# Screening crystals of space group P-4m2 that contain palladium for a target degree of spin polarisation near the Fermi level

Among 8 crystals of space group P-4m2 that contain palladium, the search is for one with a degree of spin polarisation near the Fermi level of 52.15 % within 1.00 %, using PBEsol calculations in VASP, one candidate at a time. Listed below is the volume per atom of every candidate, as obtained in earlier calculations.

```
candidate      volume per atom (Å³)
CoNi3PdPt3                    12.80
FeCo2Ni4Pd                    11.06
Ti2MnAl2FePd2                 13.36
TiFeNi3Pd3                    12.66
MnCoPd3Pt3                    14.15
Fe2Co3Pd3                     12.36
AlFeCo3Pd3                    12.53
AlFeCu3Pd3                    12.96
```

Among crystals of space group P-4m2 that contain palladium, a larger volume per atom has mostly gone with a lower degree of spin polarisation near the Fermi level in earlier results. The choice of candidates follows this trend. Starting with Fe2Co3Pd3, the calculation gives 62.42 %. Too high. Next comes AlFeCu3Pd3, whose volume per atom is larger, at 12.96 Å³, and its result is 61.37 %. The value lies above the target, so the search turns to a larger volume per atom and takes Ti2MnAl2FePd2, at 13.36 Å³. This gives 26.03 %. No remaining candidate has a volume per atom between 12.96 Å³ and 13.36 Å³, which is where the results so far and the guiding rule put the wanted crystal. The search therefore ends without finding it. The nearest value was 61.37 %, obtained for AlFeCu3Pd3.